At what pressure does Sr2SnPbO6 (P4/mmm) reach a lattice parameter a of 4.132 Å, within 0.004 Å? I addressed this with a series of r2SCAN calculations in the unnamed code. Calculations can be carried out only at the following settings: 0, 2, 4 and 6 GPa.

My first run used 0 GPa and gave a value of 4.143 Å. Given that pressure usually shortens the lattice parameters, and that the value so far was too high, the appropriate next setting was 4 GPa. At this setting I found 4.108 Å.

The last two runs, joined by a straight line, point to about 1.3 GPa. At 2 GPa, the closest available setting, I obtained 4.125 Å. Neither 0 GPa nor 2 GPa brought the result within the tolerance, although these adjacent settings bracket the target of 4.132 Å. The best of the two is 2 GPa, at 4.125 Å. By linear interpolation, the target would be met at approximately 1.2 GPa.